Search across 13 crystals of space group C2/m. Target volume per atom: 22.277 Å³ ± 0.800 Å³. Each candidate is run with SevenNet-0 in SevenNet. Available beforehand: mean atomic mass for every candidate.

```
candidate   mean atomic mass (u)
Ta5NbC6                    89.14
ZrHfTi2O8                  41.12
Ti4CN3                     30.69
Y3ScGa2N6                  44.60
Co3NiIr2                  103.32
Ti2V2WMo                   79.57
MoPb2O5                    73.79
Sn4Te2SeS                 105.13
AlGaTe3                    95.90
TiTa4WC6                   85.63
TiMo2SnSe8                 82.52
ZnSiO3                     28.29
W3Si4Ge2                   89.90
```

Guide for the selection: in earlier results for crystals of space group C2/m, mean atomic masses and volumes per atom mostly rise together. First candidate: Ta5NbC6. Volume per atom: 11.296 Å³. Result too low. Next candidate Co3NiIr2, mean atomic mass 103.32 u, higher than before. Result 12.162 Å³. This lies below the target. A crystal with a higher mean atomic mass is tried next: Sn4Te2SeS, at 105.13 u. The result is 29.403 Å³. Search closed without a match. From the results so far and the selection rule, the wanted crystal should have a mean atomic mass between 103.32 u and 105.13 u, but none of the untried candidates falls in that range. Closest result: 29.403 Å³ for Sn4Te2SeS.